r2SCAN calculations in VASP are used to identify, among 8 crystals of space group Cm, a crystal whose effective hole mass equals 1.0 mₑ within 0.1 mₑ. One candidate is calculated at a time. The geometries used here were obtained from an earlier relaxation with rev-vdW-DF2.

Values of the band gap from earlier calculations are given below for all candidates.

| candidate | band gap (eV) |
|---|---|
| Sn8Se3S5 | 0.862 |
| Sn8Se5S3 | 0.839 |
| Ge7SnSe8 | 0.855 |
| SnPbO2 | 1.640 |
| GaBiTeSe2 | 0.511 |
| Zn7GeO8 | 0.587 |
| GePbO2 | 1.737 |
| MgGeO2 | 1.643 |

Candidates are selected on the basis that, for crystals of space group Cm, earlier results mostly link a larger band gap with a larger effective hole mass.

The first candidate, GaBiTeSe2, yields an effective hole mass of 0.3 mₑ.

Since this result is too low, a crystal with a larger band gap is selected next: Sn8Se3S5, with 0.862 eV, which gives 0.3 mₑ.

As the result is too low, SnPbO2 is calculated next, its band gap of 1.640 eV being larger. It yields 1.5 mₑ.

The wanted crystal could not be located among the candidates examined. It is inferred from the results and the governing rule that its band gap lies between 0.862 eV and 1.640 eV, a range in which no untried candidate is found. Across the three runs performed, the closest value, 1.5 mₑ, was computed for SnPbO2.